**Finding the biaxial strain in the (001) plane that gives GeSnO4 (I4_1md) a chosen effective hole mass**

At which biaxial strain in the (001) plane does the effective hole mass of GeSnO4 (I4_1md) reach 1.45 mₑ, within 0.01 mₑ? Calculations with PBEsol in VASP answer this. Calculations are available only at -1.5, 0, +1.5 and +3 %.

At 0 %, the first run gives 1.35 mₑ. The result lies below the target, and one run cannot tell which way to move. Trying +1.5 % gives 1.40 mₑ.

A straight line through the last two runs reaches the target at about +3.0 %. The nearest available setting, +3 %, gives 1.45 mₑ. This meets the target of 1.45 mₑ within the tolerance after three runs.